The question: which of 13 crystals of space group I4mm has a formation energy of -0.7432 eV/atom, within 0.0900 eV/atom? The formation energy is calculated with LDA in SIESTA, one candidate at a time. Previous calculations already give one property for each candidate. That property is the mean nearest-neighbour distance. The table shows it.

| candidate | mean nearest-neighbour distance (Å) |
|---|---|
| WGeO5 | 1.806 |
| CdSnO2 | 2.165 |
| TiWO5 | 1.838 |
| BaNi2AsP | 2.448 |
| Cd4SnTe2S3 | 2.674 |
| TaVS5 | 2.199 |
| K4Mg4SbAs3 | 2.949 |
| ZrTiPb2O6 | 2.060 |
| Rb2TeBrCl5 | 2.784 |
| Ca4SbPO | 2.548 |
| CrW3O12 | 1.779 |
| CaCdCu2Sn4O8 | 2.102 |
| HfWO5 | 1.857 |

The trend holds within crystals of space group I4mm. Earlier results link a larger mean nearest-neighbour distance to a higher formation energy in most cases. So the mean nearest-neighbour distance guides the choice.

1. The search begins with CaCdCu2Sn4O8, which gives -1.4683 eV/atom.
2. The last result is too low. So the next candidate has a larger mean nearest-neighbour distance: BaNi2AsP, at 2.448 Å. It gives -0.7731 eV/atom.

The target was -0.7432 eV/atom. This crystal meets it, so the search stops here.